We look for a crystal with an elastic constant C44 of 172.3 GPa, allowing 7.0 GPa. There are 14 candidates, all crystals of space group R-3m that contain oxygen. The calculations use PBEsol in GPAW, one candidate at a time. We already have the formation energy of each candidate from earlier calculations. They are listed below.

```
candidate	formation energy (eV/atom)
K2SrC2O6	-2.066
Na7AgO4	-0.886
RbKSn2O3	-1.475
InAgO2	-1.077
ZrHfO4	-3.507
AlCuO2	-2.084
InCuO2	-1.151
BaCdC2O6	-1.830
Sn2SeO3	-1.249
Ti2CO	-1.867
BaMgC2O6	-2.222
AgBiO2	-0.596
ZrTiO4	-3.160
Ni3Pb2O2	-0.416
```

Earlier results for crystals of space group R-3m that contain oxygen help here. In these, the elastic constant C44 is mostly lower when the formation energy is higher.

First candidate: Ti2CO. Result: 153.9 GPa. Too low. Next is AlCuO2, whose formation energy is lower (-2.084 eV/atom). The result is 34.4 GPa. This is further from the target, not closer. So the formation energy is not the only factor. We go on with the search after AlCuO2. Since the target is undershot, the next candidate is ZrHfO4, whose formation energy is lower at -3.507 eV/atom, and it returns 176.5 GPa. So this is the crystal we wanted. It meets 172.3 GPa.